The ionisation energy of SiC (zinc blende) is to be brought to 5.36 eV, within 0.01 eV, by adjusting the thickness of a hydrogen-capped film with (110) faces. Each run is an r2SCAN+D4 calculation in VASP 6.6.1. Structural relaxation had been carried out earlier with PBEsol. Calculations are available at the following settings only: 6.2, 9.3, 12.3 and 15.4 Å.

A first run at 15.4 Å gives 5.28 eV.

The search began at the end of the range. That first value was too low. So the remaining settings all lie on one side. Next comes 9.3 Å, which gives 5.31 eV.

The previous step moved towards the target without reaching it. Continuing to 6.2 Å yields 5.37 eV.

The result meets the target within the tolerance, and the search stops here, after three runs.